The question is which biaxial strain in the (001) plane brings the band gap of WO3 (P4/ncc) to 3.139 eV, within 0.030 eV. Each run uses PBE0@PBE in GPAW. The structures used here were relaxed with r2SCAN in advance. Available settings for runs: 0, +1.2, +2.4 and +3.6 %, and none in between.

Starting at +2.4 % gives 2.812 eV. The value falls short of the target, and the right direction is not yet clear. At 0 %, the result is 3.433 eV. On a straight line through the last two points, the target lies at about +1.1 %. A run at the nearest setting, +1.2 %, gives 3.147 eV. That meets the target of 3.139 eV within tolerance. The search stops here, after three runs.